Search among crystals of space group Cm for a given density

Target: a density of 3.0 g/cm³, within 0.2 g/cm³. Candidates: 14 crystals of space group Cm. Method: PBEsol in Quantum ESPRESSO, one candidate at a time. Known mean atomic mass of each candidate:

| candidate | mean atomic mass (u) |
|---|---|
| Zn6Te5Se | 92 |
| YScAl4N6 | 27 |
| Hg6Te5Se | 160 |
| Li4SiGeO6 | 19 |
| Al3Ga3As2P4 | 47 |
| WMo3N2 | 83 |
| Cr5Te5S3 | 76 |
| Al5GaAs2P4 | 40 |
| Zn4Te3S | 85 |
| Zn4TeS3 | 61 |
| AlGaIn4N6 | 53 |
| AlGa4P4N | 44 |
| Ti5Mo2C3N4 | 37 |
| Zr2Hf2SeS7 | 70 |

The search relies on a rule for crystals of space group Cm. From earlier results, those with a higher mean atomic mass mostly show a higher density. Candidate 1 is Zn4TeS3, with a result of 4.7 g/cm³. Too high. We pick a candidate with a lower mean atomic mass, Ti5Mo2C3N4 (37 u). The result is 6.4 g/cm³. Against the rule of thumb, Ti5Mo2C3N4 moved away from the target. Other factors than mean atomic mass matter too. We go on. As the result exceeds the target, the next candidate has a lower mean atomic mass. This is Li4SiGeO6, at 19 u, which gives 3.0 g/cm³. The search is complete. This is the crystal it was looking for.